**Searching crystals of space group P-3m1 that contain sulfur for a given band gap**

The task in this entry is to find, among 9 crystals of space group P-3m1 that contain sulfur, one whose band gap is 2.1 eV within 0.1 eV. Each candidate is calculated separately with PBE0@PBE in GPAW 26.7.0. The structures used here had been relaxed beforehand with PBE+D3(BJ), not with the method of the calculations themselves.

I list the candidates with their mean atomic mass, which is known in advance.

| candidate | mean atomic mass (u) |
|---|---|
| Hf5Se2S8 | 87.12 |
| Sn5Se2S8 | 67.20 |
| GeSn3Se6S2 | 80.56 |
| Hf3SnS8 | 75.89 |
| WMoS4 | 68.01 |
| WSeS | 98.29 |
| Pd3P2S8 | 49.05 |
| Sn2Se3S | 84.40 |
| Sn2SeS3 | 68.76 |

I choose candidates with the help of earlier results for crystals of space group P-3m1 that contain sulfur: in these, the mean atomic mass and the band gap mostly move in opposite directions, so a higher mean atomic mass points to a smaller band gap. Beginning with WMoS4, I get 1.9 eV. The value falls short of the target. Next comes Sn5Se2S8, with a lower mean atomic mass of 67.20 u, and it gives 2.1 eV. This is the crystal I was looking for.